Dependence of the lattice parameter a of NbFeSb (half-Heusler) on pressure

At which pressure does NbFeSb (half-Heusler) attain a lattice parameter a of 5.819 Å, to within 0.005 Å? This was determined from LDA calculations performed with ABINIT. Calculations are available only at the following settings: 0, 3, 6 and 12 GPa.

An initial calculation at 0 GPa yields 5.847 Å. It is known that pressure usually shortens the lattice parameters. As the value so far was too high, the search moved to 3 GPa, where the result was 5.818 Å. This lies within the tolerance of the target value, and the search therefore stops here. The exact target of 5.819 Å corresponds, by interpolation between the runs, to about 2.90 GPa.